# Candidate search for a given maximum zone-centre phonon frequency without LO shift among crystals of space group P4/mmm

Which of 15 crystals of space group P4/mmm has a maximum zone-centre phonon frequency without LO shift of 208.9 cm⁻¹, within 5.0 cm⁻¹? The maximum zone-centre phonon frequency without LO shift is calculated with EAM in LAMMPS 22 Jul 2025 for one candidate at a time.

Candidates and their known mean atomic mass:

```
candidate	mean atomic mass (u)
Co9Ni2Pt	70
NiPt2W	158
TiAg2Au	115
Fe3Co4Ni5	58
MgAuPd6	107
Fe2CoNi5	58
FeNi6Pd	64
Fe3Co4Pt	75
Co2NiPt	93
TiFePd6	93
FeCo6Pt	76
Fe4CoPd5	81
TiTa4Mo5	125
Fe2CoPt5	143
Fe2CoPd5	88
```

The choice relies on earlier results for crystals of space group P4/mmm: where the mean atomic mass is higher, the maximum zone-centre phonon frequency without LO shift is mostly lower.

The search begins with Fe2CoPt5, which gives 227.3 cm⁻¹.

A candidate with a higher mean atomic mass should bring the value down. The next one is NiPt2W, whose mean atomic mass is 158 u, and it gives 210.3 cm⁻¹.

This crystal matches the target of 208.9 cm⁻¹. The search ends after two runs.